The density of states near the Fermi level of BaAl4 (I4/mmm) should come to 0.477 states/eV per atom, within 0.010 states/eV per atom. Runs with WC in SIESTA search for the thickness of a film with (100) faces that gives it. Structures come from an earlier relaxation with PBEsol. Settings are limited to 6.8, 9, 11.3 and 13.6 Å.

The first run, at 11.3 Å, gives 0.427 states/eV per atom. This is below the target. With a single run the direction is unclear, so 13.6 Å is tried next: 0.358 states/eV per atom.

Turning to the other side, a run at 6.8 Å gives 0.618 states/eV per atom. Since the results at 6.8 Å and 11.3 Å bracket the target, 9 Å is tried next and gives 0.478 states/eV per atom. The target, 0.477 states/eV per atom, is reached within tolerance, so the search ends here after four runs.